**Screening crystals that contain hafnium for a target formation energy**

Which of 11 crystals that contain hafnium has a formation energy of −0.87 eV/atom, within 0.10 eV/atom? The formation energy is calculated with PBEsol in GPAW 26.7.0, one candidate at a time. The mean atomic mass of every candidate is already known and is listed below.

\begin{tabular}{lrr}
\hline
candidate & structure & mean atomic mass (u) \\
\hline
ScHfGaAu & F-43m & 122.53 \\
Zr2HfSnO8 & I-4 & 50.64 \\
HfTi2VSe8 & P2/m & 79.74 \\
HfTi2Si3O12 & P1 & 30.58 \\
SrHfS3 & P4mm & 72.46 \\
Ba2ZrHfO6 & P4/mmm & 64.04 \\
SrHf2PbO6 & Pmm2 & 74.78 \\
HfSnO4 & I4\_1/a & 60.20 \\
HfTiO4 & P-42\_1m & 48.39 \\
SrHfZn2Cd2Sb4 & P2/m & 110.87 \\
Y4Zr3HfO14 & R-3m & 46.90 \\
\hline
\end{tabular}

For crystals that contain hafnium, earlier results show that mean atomic mass and formation energy mostly rise together: a higher mean atomic mass usually means a higher formation energy. The choice follows from this.

The first candidate is HfTi2Si3O12, with a formation energy of −2.90 eV/atom. This is too low, so the next candidate should have a higher mean atomic mass: SrHf2PbO6, with 74.78 u. It gives −2.96 eV/atom. This runs against the rule of thumb: SrHf2PbO6 takes us further from the target. Other factors besides the mean atomic mass play a part, so the search goes on. To bring the value up, we pick a crystal whose mean atomic mass is higher: ScHfGaAu, at 122.53 u. The result is −0.54 eV/atom. From a straight line through the two latest results, we expect the target near a mean atomic mass of 116.02 u. The nearest remaining candidate is SrHfZn2Cd2Sb4, with 110.87 u, which gives −0.21 eV/atom. Contrary to expectation, the result for SrHfZn2Cd2Sb4 lies further from the target. The mean atomic mass is only a rough guide, and we continue. To bring the value down, we pick a crystal whose mean atomic mass is lower: HfTi2VSe8, at 79.74 u. The result is −0.94 eV/atom. Since this result lies within the tolerance, this crystal is the one sought.